Finding the shear strain between [11-20] and [1-100] that gives Mn2TeSe (R-3m) a chosen band gap

This section searches for the shear strain between [11-20] and [1-100] that brings the band gap of Mn2TeSe (R-3m) to 0.275 eV, to within 0.008 eV, using PBE calculations in SIESTA. The crystal structures had been relaxed with PBEsol before these calculations. Runs are possible at 0, +1.2, +2.4 and +3.6 %, and not at any setting in between.

A first run is made at +1.2 %. It gives 0.390 eV.

The value is too high, but one run alone does not show the direction. A run at +3.6 % follows and gives 0.280 eV.

This is within the tolerance of the target, so the search ends after two runs.